## Finding a crystal of the right band gap among crystals that contain magnesium

Using PBEsol in VASP, we calculate the band gap of 12 crystals that contain magnesium one at a time until one reaches 0.969 eV, within 0.200 eV. We begin from the formation energies obtained in earlier calculations, shown for each candidate in the table that follows.

| candidate | formation energy (eV/atom) |
|---|---|
| Mg4H5F3 (Imm2) | -1.4466 |
| MgPb2Se2S (P3m1) | -0.7646 |
| NaMgSb (P4/nmm) | -0.5064 |
| MgCdS2O8 (Amm2) | -1.7302 |
| Mg3CuO4 (Cm) | -2.1876 |
| CaMg9Fe2 (P6/mmm) | 0.1676 |
| MgSc2GeO6 (P4/mmm) | -2.3386 |
| MgTi (R-3m) | 0.2022 |
| Mg4ZrHfO8 (C2/m) | -3.0945 |
| LiMgAgTe2 (C2/m) | -0.3267 |
| MgZn5Se6 (R3) | -0.7473 |
| Mg3Au (P6_3/mmc) | -0.4044 |

Among crystals that contain magnesium, a higher formation energy has mostly gone together with a smaller band gap in earlier results. This trend, which we apply only within crystals that contain magnesium, guides our choice. MgZn5Se6 is calculated first, and its band gap is 1.418 eV. The result is too high, so we pick NaMgSb, which has a higher formation energy of -0.5064 eV/atom. Its calculation gives 1.011 eV. We have therefore found the crystal in question and can stop here.